Exercise: at which biaxial strain in the (001) plane does the volume per atom of ZrHfSi2 (P2_1/m) reach 17.57 Å³, within 0.01 Å³? We answer this with calculations using CHGNet 0.3.0 in the chgnet package. Calculations are available only at -0.5, 0, +0.5 and +1 %.

The first run is at 0 %. It gives 17.44 Å³.

The value so far is too low. We know that stretching a crystal usually gives it more volume. So the next setting is +1 %, on the side this points to. It gives 17.57 Å³.

This is within the tolerance, so the search ends.